Picking one of the crystals of space group P4/mmm that contain sulfur by its bulk modulus

Which of 12 crystals of space group P4/mmm that contain sulfur has a bulk modulus of 46.9 GPa, within 3.0 GPa? We calculate the bulk modulus with PET-OMAD-S in UPET, one candidate at a time.

Here are the values of mean nearest-neighbour distance for the candidates, known from earlier calculations.

| candidate | mean nearest-neighbour distance (Å) |
|---|---|
| Ge4Se3S | 2.7183 |
| Hf2W2PbS6 | 2.5021 |
| Sc2SeS | 2.6374 |
| K4SeS | 3.2158 |
| Ba2TeS | 3.3386 |
| YTi2S4I | 2.4457 |
| Sn2SeS | 2.9240 |
| Sr2SeS | 3.0446 |
| Na2HgSI | 2.8400 |
| NaLiSc2S4 | 2.5431 |
| Ga2TeS | 2.7515 |
| SrCaS2 | 2.9072 |

Earlier results show that, for crystals of space group P4/mmm that contain sulfur, the bulk modulus is mostly lower where the mean nearest-neighbour distance is larger. This is the rule we use to pick candidates.

First up is Ga2TeS. Its bulk modulus is 62.9 GPa. That is too high, so next we take a crystal with a larger mean nearest-neighbour distance: Sn2SeS, whose mean nearest-neighbour distance is 2.9240 Å. It gives 47.8 GPa. This is the crystal we were looking for.